**Finding the pressure that gives LuTaO4 (P-4m2) a desired lattice parameter c**

We want to find the pressure at which LuTaO4 (P-4m2) has a lattice parameter c of 5.206 Å, to within 0.010 Å, using PBE calculations in VASP. Calculations are available only at the following settings: 0, 5, 10, 15 and 20 GPa.

At 0 GPa, the first run gives 5.398 Å. With the result too high, we can rely on a simple physical fact: pressure usually shortens the lattice parameters. The setting that this suggests next is 5 GPa, and it gives 5.319 Å. Following a straight line through the previous two results leads to about 12.2 GPa, so the next run is at 10 GPa. It gives 5.255 Å. The last two runs, joined by a straight line, suggest about 13.8 GPa. We therefore try 15 GPa, the nearest available setting, which gives 5.201 Å. The result lies within the tolerance of the target value, so no further runs are needed.